### Matching a wanted volume per atom within crystals that contain phosphorus

Which of 13 crystals that contain phosphorus has a volume per atom of 15.382 Å³, within 0.700 Å³? We calculate the volume per atom for one candidate at a time with r2SCAN+D4 in VASP. The mean atomic mass of each candidate is already known and appears in the table below.

```
candidate,structure,mean atomic mass (u)
MgSiP2,Pna2_1,29
GaBP2,P-4m2,36
In4SbAs2P,R3m,95
Al3AsPN,P3m1,33
GaP,R-3m,50
AlInP2,P3m1,51
Ga4Sb3P,P-43m,84
Mg6SbPN2,P4/mmm,33
In2AsP,P-4m2,84
BPO4,I-4,18
Al5SbAs5P,Cm,55
InB2PN2,P3m1,33
Ga4SbP3,P-43m,62
```

Earlier results for crystals that contain phosphorus show that those with a higher mean atomic mass mostly have a larger volume per atom. This guides the choice of the next candidate. We start with AlInP2, which gives 22.755 Å³. Too high, so we turn to BPO4, whose mean atomic mass of 18 u is lower. It gives 10.369 Å³. This is too low, so the next candidate has a higher mean atomic mass: GaBP2, at 36 u. It gives 15.483 Å³. This crystal is the one the search looks for, so the search ends here.